Among 10 crystals of space group C222, a crystal with a maximum zone-centre phonon frequency without LO shift of 784.5 cm⁻¹, within 30.0 cm⁻¹, is sought. Candidates are calculated one after the other with MACE-MPA-0 in MACE.

The following table lists the mean nearest-neighbour distance of the candidates, taken from earlier calculations.

```
candidate    mean nearest-neighbour distance (Å)
AgSn8Sb                                    2.964
Ge2BiSb3Se8                                2.824
Ge2BiSb3S8                                 2.707
Ta4Al11Ru                                  2.674
Hf2CoIr3Si4                                2.447
Ge2BiSb3Te8                                3.003
Hf2SnO6                                    1.945
Si2GeS6                                    2.172
NbV2Si6                                    2.501
ZrHf3O8                                    2.075
```

Among crystals of space group C222, a larger mean nearest-neighbour distance has mostly been found together with a lower maximum zone-centre phonon frequency without LO shift in earlier results. The choice of the next candidate is guided by this.

1. A first calculation was made for NbV2Si6, giving 407.8 cm⁻¹.
2. Since the result was too low, Hf2SnO6 was chosen next for its smaller mean nearest-neighbour distance of 1.945 Å. A value of 869.6 cm⁻¹ was obtained.
3. According to a straight line through the last two results, a mean nearest-neighbour distance of about 2.047 Å is needed. The nearest remaining candidate, ZrHf3O8 (2.075 Å), gave 702.2 cm⁻¹.

At this stage the search is considered complete, with no crystal found. The results so far, read together with the search rule, point to a mean nearest-neighbour distance between 1.945 Å and 2.075 Å. No untried candidate is located in that range. Of all the results, the one for ZrHf3O8 came closest, at 702.2 cm⁻¹. The total effort amounted to three runs.